At what biaxial strain in the (0001) plane does the density of TiSiC2 (R3m) reach 3.512 g/cm³, to within 0.008 g/cm³? We answer this with PBEsol calculations in GPAW 26.7.0. Since calculations could be done at -1, 0, +1 and +2 % only, the question must be answered among these values.

Starting at 0 %, we find 3.568 g/cm³. With the value too high, the relevant fact is that stretching a crystal usually lowers its density. Accordingly the next run uses +2 %, giving 3.468 g/cm³. A straight line through the last two runs reaches the target at about +1.1 %. The nearest available setting is +1 %, which gives 3.517 g/cm³. Since this is within the tolerance of the target value, the search is complete after three runs.